### Adjusting share of Ge replaced by Si to reach a target mean nearest-neighbour distance for Ti2WGe6 (C222)

Which share of Ge replaced by Si gives Ti2WGe6 (C222) a mean nearest-neighbour distance of 2.582 Å, within 0.004 Å? Each run is an r2SCAN calculation in GPAW. Runs are limited to 0, 33.3, 50, 83.3 and 100 %.

At 33.3 % the calculation gives 2.593 Å.

The value is above the target, and the direction is not yet known. Second run at 50 % gives 2.584 Å.

That is near enough to 2.582 Å, so the search ends after two runs.